At what thickness of a film with (110) faces does InN (zinc blende) reach a surface energy of 1.470 J/m², to within 0.001 J/m²? I run PBEsol calculations in GPAW to answer that. Keep in mind that the setup allows 3.5, 7, 10.6 and 14.1 Å and nothing else.

My first run is at 7 Å. It gives 1.453 J/m². The value lies below the target. To find the direction, I add a run at 14.1 Å, which gives 1.470 J/m². That result is close enough to 1.470 J/m², and the search ends after two runs.